Our task is to find the biaxial strain in the (0001) plane at which Ca2AuBrO2 (R-3m) has a mean nearest-neighbour distance of 2.257 Å, within 0.001 Å. Calculations with vdW-DF3-opt2, run in Quantum ESPRESSO, will answer it. Only the settings -4.5, -3, -1.5 and 0 % are open to calculation, and no values in between can be tried.

We begin at 0 % and obtain 2.275 Å. So far the value is too high. Physics gives a clear hint here: stretching a crystal usually moves its atoms apart. Following that hint, we move to -1.5 % and obtain 2.266 Å. The last two points, joined by a straight line, reach the target at about -3.0 %. At -3 %, the nearest setting, the result is 2.257 Å. This meets the tolerance, and no further runs are needed.